The aim is to find which of 14 crystals that contain platinum has a maximum atomic spin moment of 3.25 μB, within 0.06 μB. The maximum atomic spin moment is calculated for one candidate at a time with PBE in FLEUR. The crystal structures had been relaxed with PBEsol before these calculations. From earlier calculations, the density of states near the Fermi level of each candidate is known. The values are given in the following table.

```
candidate	DOS within 0.2 eV of the Fermi level (states/eV per atom)
Fe2Ni2Pd3Pt (Amm2)	0.79
Fe3CoNiPt (P4mm)	0.92
CoNi2Pt (P2/m)	1.27
Fe2Ni5Pt (Cmmm)	0.76
Fe4Ni5Pt (P2/m)	0.75
Fe2Ni2Pt3Ir (Pmmm)	0.83
CoPt (Pmma)	1.02
CoNi2Pt (R-3m)	1.19
Co3Cu3Pt2 (P4mm)	0.87
CoPtIrRu (P4mm)	1.14
FeNi2Pt (Pmmm)	1.03
Mn3AlPt4 (Im-3m)	0.56
MnCoNi5Pt (Pmmm)	1.28
Mn5Co4Pt (P4/mmm)	0.73
```

For crystals that contain platinum, earlier results indicate that the maximum atomic spin moment is mostly smaller when the density of states near the Fermi level is higher. This rule guided the next choice.

The first calculation is for Fe2Ni2Pt3Ir and gives 3.10 μB.

Because the result is too low, Fe2Ni2Pd3Pt is calculated next, as its density of states near the Fermi level of 0.79 states/eV per atom is lower. It gives 3.14 μB.

The value is below the target, and Fe2Ni5Pt, with a lower density of states near the Fermi level of 0.76 states/eV per atom, is tried next. It gives 2.93 μB.

This result for Fe2Ni5Pt does not follow the rule of thumb, as it is further from the target. Other factors besides density of states near the Fermi level must matter. Since the value is too low, the next candidate should have a lower density of states near the Fermi level. Mn5Co4Pt (0.73 states/eV per atom) is chosen and gives 3.26 μB.

With this result the search is complete: this crystal is the one required.